**Searching crystals of space group P3m1 that contain nitrogen for a chosen longitudinal speed of sound**

Among 11 crystals of space group P3m1 that contain nitrogen, one with a longitudinal speed of sound of 7.12 km/s is sought. The tolerance is 0.10 km/s. Calculations run one by one with the unnamed plane-wave code and PBEsol.

The mean atomic mass of each candidate is already known. The table lists it.

| candidate | mean atomic mass (u) |
|---|---|
| TaGaN2 | 69.67 |
| Mg4Si3SnN8 | 25.77 |
| Al5GaAs3N3 | 39.28 |
| Ga6AsPN4 | 48.36 |
| TaWMoN3 | 83.79 |
| HfMoN | 96.15 |
| Hf2TaC2N | 95.99 |
| Hf2VCN2 | 74.66 |
| Ti2VCN2 | 31.12 |
| Y3Sc2InN6 | 46.29 |
| Zr2VCN2 | 45.57 |

This search draws on earlier results for crystals of space group P3m1 that contain nitrogen. In those, the longitudinal speed of sound was mostly lower when the mean atomic mass was higher. The next candidate is chosen accordingly.

Candidate one is Ga6AsPN4. The calculated value is 6.14 km/s. A result that is too low calls for a lower mean atomic mass. The candidate Ti2VCN2 has 31.12 u. It yields 10.14 km/s. If the last two results are joined by a straight line, the target corresponds to a mean atomic mass of roughly 44.14 u. Among those not yet calculated, Zr2VCN2 (45.57 u) is nearest, and the result is 8.39 km/s. The target is lower. Hence Y3Sc2InN6 is tried, whose mean atomic mass is higher at 46.29 u. Its value is 7.57 km/s. No match was found. For the wanted crystal, the mean atomic mass should lie between 46.29 u and 48.36 u. This follows from the results so far and from the rule that guided the search. No candidate left untried falls between these values. The result nearest to this range was that of Y3Sc2InN6, at 7.57 km/s.